**A search over the pressure for a desired band gap in CaSiO3 (cubic perovskite)**

The question considered here is which pressure brings the band gap of CaSiO3 (cubic perovskite) to 4.932 eV, to within 0.020 eV. It is answered by calculations in ABINIT with LDA. Runs were possible at 0, 3, 6 and 9 GPa only, and the discussion below is confined to these settings.

The search begins at 0 GPa, where the result is 4.449 eV. An extreme setting was chosen for the first run, and the result falls short of the target. Consequently the search is confined to one side of the range. The next run, at 3 GPa, returns 4.625 eV.

From the last two runs, a linear estimate gives about 8.2 GPa. Of the available settings, 9 GPa lies closest, and it yields 4.940 eV. As this value is within the tolerance of the target, the search is concluded, having required three runs in total.